The aim is a transverse strain of 0.395 % (tolerance 0.040 %) for Fe2PCl (P4mm), to be reached by varying the strain along [110] under uniaxial stress. Calculations use rev-vdW-DF2 in VASP. Only the settings -2, -1, +1 and +2 % are admissible for the calculations.

The search begins at -1 %, with a result of 0.197 %. -2 % is chosen next because the value is too low and a crystal that is stretched in one direction usually shrinks across it. This run gives 0.414 %. This lies within the tolerance, and the search ends after two runs.